## Biaxial strain in the (001) plane and the volume per atom of AuPdPb4 (I422): locating a target value

We want the volume per atom of AuPdPb4 (I422) to be 25.614 Å³, within 0.050 Å³. The question is which biaxial strain in the (001) plane gives this. Calculations with PBE in GPAW 26.7.0 answer it. Calculations are available only at -2.4, -1.2, 0, +1.2 and +2.4 %.

At −2.4 %, the first calculation gives 25.206 Å³. We have a value that is too low. It is known that stretching a crystal usually gives it more volume. This points to −1.2 % as the next setting. That run gives 25.377 Å³. A linear estimate from the last two runs gives about +0.5 %. The nearest available setting is 0 %. There we get 25.599 Å³. The result lies within the tolerance. We are done after three runs.